Picking out a crystal with the right minimum direct gap from crystals of space group P3_121

Which of these 12 crystals of space group P3_121 has a minimum direct gap of 8.324 eV, to within 0.200 eV? To find out, we calculate the minimum direct gap for one candidate at a time, using r2SCAN in VASP 6.6.1.

The following table gives one value per candidate: its volume per atom, as found in earlier calculations.

| candidate | volume per atom (Å³) |
|---|---|
| AlAsO4 | 13.767 |
| SnO2 | 16.623 |
| InPO4 | 13.742 |
| SiSe2 | 25.709 |
| BPO4 | 9.576 |
| InSbO4 | 16.575 |
| HgSe | 27.845 |
| Te | 36.114 |
| InAsO4 | 14.901 |
| InNO4 | 9.944 |
| In2O3 | 12.280 |
| B2Se3 | 22.051 |

Earlier results for crystals of space group P3_121 show that those with a larger volume per atom mostly have a smaller minimum direct gap. We can use this to guide our choice among the candidates. First we take B2Se3, for which the minimum direct gap is 2.059 eV. Too low, so next comes BPO4 with a smaller volume per atom of 9.576 Å³, giving 8.235 eV. This matches the target of 8.324 eV, so this crystal is the one we were looking for. The search took two runs.